Biaxial strain in the (0001) plane as a control parameter for the in-plane stress of Na2MgSn (P6_3/mmc)

Calculations with PBEsol in VASP 6.6.1 are used to locate the biaxial strain in the (0001) plane at which Na2MgSn (P6_3/mmc) has an in-plane stress of −3.035 GPa, within 0.200 GPa. Calculations are available only at -3, -1.5, +1.5 and +3 %.

A first calculation at +1.5 % yields 1.138 GPa.

So far the value is too high. It is known that more stretching needs more tensile stress. The next run accordingly used −3 % and obtained −2.899 GPa. This lies within the tolerance, and the search ends after two runs.